The aim is to find which of 9 crystals of space group I-4 has a static permittivity of 6.31, within 0.20. The static permittivity is calculated with r2SCAN in the unnamed plane-wave code, one candidate at a time.

Earlier calculations provide the band gap for every candidate. These values are collected in the following table.

```
candidate	band gap (eV)
CaMgAlAgS4	2.698
Be2SiSnP4	1.173
GaAgSnS4	1.874
SiGe5N8	2.788
LiGeBO4	5.510
AlPO4	6.500
Na2BeSnS4	2.898
Zn4BeSe5	2.351
LaYV2O8	3.227
```

In earlier results for crystals of space group I-4, candidates with a larger band gap have mostly had a lower static permittivity. This is used here to narrow the choice. We begin with CaMgAlAgS4, for which the calculation gives 7.12. To bring the value down toward the target, we move to a larger band gap with LaYV2O8, whose band gap is 3.227 eV. Its result is 16.95. Against the rule of thumb, LaYV2O8 gave a value further from the target. The band gap alone does not decide the outcome, and the search goes on. As the result exceeds the target, we turn to a crystal with a larger band gap, namely AlPO4 (6.500 eV), which yields 3.66. A straight line through the last two results puts the target at a band gap of about 5.847 eV. Of the candidates left, LiGeBO4 (5.510 eV) comes nearest, and it gave 6.29. This crystal is therefore the one that was looked for, and the search ends here.